# The biaxial strain in the (0001) plane at which BaAu4Bi2 (R-3m) reaches a set mean nearest-neighbour distance

This section looks for the biaxial strain in the (0001) plane that gives BaAu4Bi2 (R-3m) a mean nearest-neighbour distance of 3.004 Å, within 0.002 Å. All runs use PBE in VASP. Calculations are available only at -2, -1, 0, +1 and +2 %.

Run 1 is at 0 % and gives 2.975 Å. A result that is too low calls for a change of setting. The change is chosen because stretching a crystal usually moves its atoms apart. +2 % is taken next. It yields 3.004 Å. The result matches the target of 3.004 Å within the tolerance. No further run is needed.